A search was made for the strain along [001] under uniaxial stress at which the density of ZnSe (zinc blende) equals 5.024 g/cm³ to within 0.004 g/cm³, using PET-OMat-S as implemented in UPET. Only the settings -3, -1.5, 0, +1.5 and +3 % can be examined, as the runs are restricted to these values.

Starting at 0 %, the calculation gives 5.071 g/cm³.

It is known that stretching a crystal usually lowers its density. As the result so far was too high, the search continued with +1.5 %, yielding 5.048 g/cm³.

According to a linear estimate from the last two runs, the target lies near +3.1 %. At +3 %, the nearest setting available, the calculation yields 5.026 g/cm³.

This is close enough to the target of 5.024 g/cm³, and the search ended after three runs.

The complete series of runs, in the order in which it was carried out, is given in the following table.

| strain (%) | density (g/cm³) |
|---|---|
| 0 | 5.071 |
| 1.5 | 5.048 |
| 3 | 5.026 |